**Adjusting pressure to bring SiGe2Pb (P3m1) to a target volume per atom**

Target for SiGe2Pb (P3m1): a volume per atom of 26.3 Å³, within 0.1 Å³. I vary the pressure and calculate each setting with PBE in GPAW 26.7.0. Runs are possible at 0, 1.5, 3, 4.5 and 6 GPa only, so I have to work with those points.

First run at 0 GPa: 27.1 Å³. Pressure lowers the volume per atom. With the current value too high, that points me to 3 GPa, and the run there gives 25.6 Å³. The linear estimate from the last two runs is about 1.6 GPa. Nearest setting available: 1.5 GPa. Result: 26.3 Å³. This is close enough to 26.3 Å³, and the search ends.